At which strain along [010] under uniaxial stress does the uniaxial stress of In2ICl (Amm2) come to −0.10 GPa, within 0.02 GPa? I settle this with rev-vdW-DF2 calculations in VASP 6.6.1. My calculations are restricted to the settings -1.5, -0.75, +0.75 and +1.5 %, so I cannot evaluate any value in between.

Run 1 is at −1.5 %. It gives −0.18 GPa. The result so far is too low. Since more stretching needs more tensile stress, I move to −0.75 %, which gives −0.10 GPa. This is within the tolerance, so I stop here.